## A chosen ionisation energy sought among films with (11-20) faces

Among 11 films with (11-20) faces, one with an ionisation energy of 6.20 eV, within 0.09 eV, was to be found. Candidates were calculated one at a time with HSE06 in VASP. The crystal structures had been relaxed with PBE before these calculations were made. From earlier calculations, the following values of band gap are available for the candidates:

| candidate | crystal structure | film | band gap (eV) |
|---|---|---|---|
| AlP(11-20) | wurtzite | 3.9 Å | 3.02 |
| In2BiSb(11-20) | R3m | 9.5 Å | 0.82 |
| GaInS3(11-20) | R3c | 12.9 Å | 2.46 |
| LuY2Ni3Sb3(11-20) | P3m1 | 9.0 Å | 0.48 |
| Si3Sn(11-20) | R3m | 6.1 Å, H-capped | 2.12 |
| AlGa2N3(11-20) | P3m1 | 4.8 Å | 2.43 |
| NaCr2AgSe4(11-20) | – | 8 Å, Ag at the surface | 0.89 |
| MgAl2N2(11-20) | R-3m | 9.1 Å | 1.49 |
| CuAgCl2(11-20) | P3m1 | 7.9 Å | 2.91 |
| Al4TeC2S(11-20) | – | 7 Å, S at the surface | 1.82 |
| In2SbAs(11-20) | P3m1 | 9.0 Å | 1.41 |

Earlier results for films with (11-20) faces show that those with a larger band gap mostly have a higher ionisation energy, and this was used to guide the choice of candidates. The first calculation was done for Si3Sn(11-20) and gave an ionisation energy of 5.25 eV. To bring the result up, CuAgCl2(11-20) was taken next, as its band gap of 2.91 eV is larger. It gave 6.61 eV. A linear estimate from the last two results places the target at a band gap of about 2.67 eV. The nearest remaining candidate is GaInS3(11-20), at 2.46 eV, which gave 7.00 eV. For GaInS3(11-20), the result went the wrong way, which shows that the band gap does not decide everything. The search was continued from there. To bring the result down, AlGa2N3(11-20) was taken next, as its band gap of 2.43 eV is smaller. It gave 6.19 eV. This lies within the tolerance, and the search was stopped after four runs, with this crystal as the result.